We want to find, among 15 crystals of three elements, one with a volume per atom of 13.829 Å³, give or take 0.800 Å³. Candidates are calculated one after another with PBE in VASP 6.6.1.

The table below gives the mean atomic mass of each candidate, which is already known.

```
candidate  structure  mean atomic mass (u)
K3SbS4           R3c                  45.9
Y10Tl3Fe    P6_3/mmc                 111.3
AuAsO4          C2/c                  56.0
Ti3CN2        P2_1/m                  30.6
Tb3NiGe2        Pnma                 113.5
Hf5NbN6         C2/m                  89.1
Pr3MnBi5    P6_3/mcm                 169.2
MnAlGa2      Heusler                  55.3
Ni4Si2P         Pnma                  46.0
MnGeS2          C2/m                  47.9
LiAuTe          Fddd                 110.5
Fe2CoPt         P2/m                  91.4
Mg2CdPb         Pmm2                  92.1
YAl3O6            R3                  26.6
Ni21B6Sb2      Fm-3m                  53.1
```

Previous results for crystals of three elements point to a trend: a higher mean atomic mass mostly comes with a larger volume per atom. The search follows this trend. A first calculation, for Hf5NbN6, yields a volume per atom of 11.538 Å³. Too low, then, so we look for a higher mean atomic mass and pick Mg2CdPb (92.1 u). The result is 24.316 Å³. The result is too high. Choosing a lower mean atomic mass, we take Fe2CoPt, whose mean atomic mass is 91.4 u, and get 12.810 Å³. We have stopped the search here. The closest value we found was 12.810 Å³, for Fe2CoPt, whereas the results to date and the guiding rule put the mean atomic mass of the wanted crystal between 91.4 u and 92.1 u. None of the candidates not yet tried lies within that window.